Here is how I found the strain along [001] under uniaxial stress at which BaSnO3 (cubic perovskite) has a mean nearest-neighbour distance of 2.2275 Å, to within 0.0005 Å. All runs were done with PET-MAD-S 1.6 in UPET. Bear in mind that the calculations can be set up at -1, 0, +1 and +2 % and at no other settings.

I started at 0 % and got 2.2364 Å. The value so far was too high, and since stretching a crystal usually moves its atoms apart, the next setting had to lie on the side that corrects this. I chose -1 %, which gave 2.2278 Å. Since this lies within the tolerance, the search was complete after two runs.